### Search over thickness of a film with (11-20) faces for a given ionisation energy of Cd2TeSe (P3m1)

The question addressed here is which thickness of a film with (11-20) faces gives Cd2TeSe (P3m1) an ionisation energy of 5.59 eV, to within 0.01 eV. Runs are carried out with PBEsol in the unnamed code. The set of permitted settings is limited to 6.7, 8.9, 11.1 and 13.3 Å, and any run must use one of these.

The search begins at 11.1 Å, where the value is 5.45 eV. The value is too low. With only one point there is no indication of direction, so a second run follows at 6.7 Å, giving 5.62 eV. With the results at 6.7 Å and 11.1 Å on either side of the target, 8.9 Å is chosen as a point in between, giving 5.59 eV. That lies within tolerance of the target of 5.59 eV, and the search stops after three runs.